Band gap of Cs2SnI4BrCl (I4mm) as a function of biaxial strain in the (001) plane

Target: a band gap of 0.893 eV (tolerance 0.020 eV) for Cs2SnI4BrCl (I4mm), adjusted through the biaxial strain in the (001) plane. Method: r2SCAN, VASP. Calculations are available only at -1.5, 0, +1.5 and +3 %.

At 0 %, the first calculation yields 0.759 eV. As the value is below the target and its dependence on the setting is not yet known, a further run was made at +1.5 %, yielding 0.890 eV. This value lies within the tolerance of the target, and the search stops here.